To find which of 9 crystals of space group Pna2_1 has a band gap of 1.862 eV within 0.070 eV, candidates are calculated singly with LDA in CP2K 2026.2. The mean atomic mass is already known for each candidate:

| candidate | mean atomic mass (u) |
|---|---|
| MgZnO2 | 30.42 |
| MgSiSb2 | 73.98 |
| ZnGeN2 | 41.51 |
| CdSiN2 | 42.13 |
| MgSnN2 | 42.76 |
| MgSiN2 | 20.10 |
| MgGeN2 | 31.24 |
| MgSiAs2 | 50.56 |
| MgSiP2 | 28.58 |

Earlier data on crystals of space group Pna2_1 show that the band gap is mostly smaller where the mean atomic mass is higher. This holds for crystals of space group Pna2_1 and directs the search. The first candidate is ZnGeN2, with a band gap of 2.303 eV. Since the value is above the target, MgSiAs2 is chosen for its higher mean atomic mass of 50.56 u. Its result is 1.474 eV. By a straight line through the two latest results, the target lies near a mean atomic mass of 46.32 u. The nearest remaining candidate is MgSnN2, with 42.76 u, which gives 1.580 eV. This is too low, so a crystal with a lower mean atomic mass is next: CdSiN2, at 42.13 u. It gives 1.836 eV. The crystal matches the target of 1.862 eV. The search ends after four runs.